Using LDA in CP2K, the effective electron mass is calculated for candidates from a set of 12 crystals of space group Imm2, one after another, until one reaches 0.07 mₑ within 0.01 mₑ. All structures had first been relaxed using PBEsol, and these calculations start from the relaxed geometries.

The following table summarizes the band gap of the candidates, as obtained in earlier calculations.

| candidate | band gap (eV) |
|---|---|
| Sc3AlInN5 | 0.719 |
| MgZnHgTe3 | 0.684 |
| Zn3CdHgSe5 | 0.308 |
| YAlInN3 | 1.359 |
| Si4GeSn | 0.321 |
| Mg2Zn2SiGeO8 | 2.392 |
| AlGa2In2N5 | 0.927 |
| AlGaInAs3 | 0.321 |
| Zn5TeSeS3 | 1.000 |
| Al3Sb2P | 0.831 |
| Si2GeSn3N8 | 1.019 |
| Zn6CdO7 | 0.332 |

For crystals of space group Imm2, earlier results show a general trend: where the band gap is larger, the effective electron mass is mostly larger. This trend guides the choice.

1. The calculation for Si2GeSn3N8, the first candidate, gives 0.19 mₑ.
2. The value exceeds the target. The next choice is Zn6CdO7, which has a smaller band gap of 0.332 eV, and the calculation gives 0.07 mₑ.

This is close enough to the target of 0.07 mₑ, and the search among the crystals ends here.